The question was at which biaxial strain in the (11-20) plane the density of ZnSiN2 (P3m1) reached 4.55 g/cm³, within 0.01 g/cm³. It was answered with PBE calculations in VASP. Runs were available for 0, +1, +2 and +3 %, and only for these.

The run at 0 % came first and yielded 4.68 g/cm³. It is known that stretching a crystal usually lowers its density. With the value too high, +2 % was chosen next and gave 4.55 g/cm³. This was within the tolerance, and the search ended after two runs.